Here is how I looked for the uniaxial strain along z that brings the band gap of MgTe (zinc blende) to 2.31 eV, within 0.01 eV. All runs used LDA in the unnamed plane-wave code. Keep in mind that the calculations can only be done at -3, -2.5, -2, -1.5, -1, -0.5, 0, +0.5, +1, +1.5, +2, +2.5 and +3 %.

Starting at 0 %, the calculation gave 2.38 eV. Too high, but with only one run I couldn't tell which way to move. A second run at −3 % gave 2.46 eV. A linear estimate from the last two runs gives about +2.62 %. Running at +2.5 %, the nearest setting available, gave 2.24 eV. The target lies between the results at 0 % and +2.5 %, so I tried +1.5 %, which lies between them. It gave 2.30 eV. This lands close enough to the target of 2.31 eV, and the search ended after four runs. Exactly 2.31 eV should lie at about +1.312 %, interpolating between the runs.

Below is a table of all the runs described above, in the order I made them.

| strain (%) | band gap (eV) |
|---|---|
| 0 | 2.38 |
| −3 | 2.46 |
| 2.5 | 2.24 |
| 1.5 | 2.30 |